Biaxial strain in the (0001) plane and the density of CuRhO2 (R-3m)

At which biaxial strain in the (0001) plane does the density of CuRhO2 (R-3m) come to 6.892 g/cm³, within a tolerance of 0.020 g/cm³? This is established through calculations with PBEsol using VASP 6.6.1. Results can be obtained at -1.5, 0, +1.5 and +3 %, and at no other settings.

An initial calculation at 0 % yields 7.143 g/cm³.

It is known that stretching a crystal usually lowers its density. As the value at this stage is too high, the search proceeds to +3 %, which gives 6.896 g/cm³.

The value falls within the accepted tolerance, which brings the search to an end after two runs.